Search over biaxial strain in the (0001) plane for a target minimum direct gap of Cd2GeSnO6 (R3)

The target was a minimum direct gap of 0.687 eV for Cd2GeSnO6 (R3), with a tolerance of 0.008 eV, and the setting to find was the biaxial strain in the (0001) plane. All runs used PBE in FLEUR MaX-R8.1. Only the settings -1, -0.5, 0, +0.5 and +1 % were available for runs, so I could not check anything in between.

The first run, at −0.5 %, gave 0.649 eV. This was too low. With only one result I could not tell which way to move, so the second run was at 0 %, giving 0.610 eV. A linear estimate from the previous two points gave about −0.99 %. I ran the nearest available setting, −1 %, which gave 0.685 eV. Since that was close enough to 0.687 eV, no further runs were needed.